**Screening of crystals that contain cadmium for a target band gap**

We sought, among 15 crystals that contain cadmium, a crystal with a band gap of 0.86 eV, within 0.09 eV. The band gap was calculated for one candidate at a time with PBEsol in GPAW. Prior to these calculations, the geometries were optimised with r2SCAN. For all candidates, the mean atomic mass is available beforehand, as listed below.

| candidate | structure | mean atomic mass (u) |
|---|---|---|
| MgCdC2S6 | R-3 | 35.3 |
| MnCdSe2 | Cm | 81.3 |
| ZnCd3Te2Se2 | Cm | 102.0 |
| CdSe | rock salt | 95.7 |
| CdSe | zinc blende | 95.7 |
| CaMg2CdSe4 | Cm | 64.6 |
| Cd2Ge2Te2SeS | Pmm2 | 92.0 |
| CdCu2SnSe4 | I-42m | 84.3 |
| ZnCd3O4 | Pm-3m | 58.3 |
| SrCdSn2P4 | I-4 | 70.2 |
| CdCuAgSnSe4 | I-4 | 89.8 |
| BeCdPb2As4 | I-42m | 104.4 |
| ZnCd2C3N6 | C2/m | 34.2 |
| CdH2 | rutile | 38.1 |
| Mg3ZnBe2Cd2S8 | P2 | 39.9 |

Previous results for crystals that contain cadmium show a general tendency for the band gap to be smaller when the mean atomic mass is higher, and candidates were chosen with this in mind.

The first candidate is CdH2, for which the band gap comes out at 0.52 eV.

This is too low, so a crystal with a lower mean atomic mass was chosen next: ZnCd2C3N6, with a mean atomic mass of 34.2 u. It gives 2.16 eV.

As the result exceeds the target, we turned to MgCdC2S6, whose mean atomic mass is higher (35.3 u). The calculated value is 0.81 eV.

The search is thus completed with MgCdC2S6, whose value of 0.81 eV meets the target, after three runs.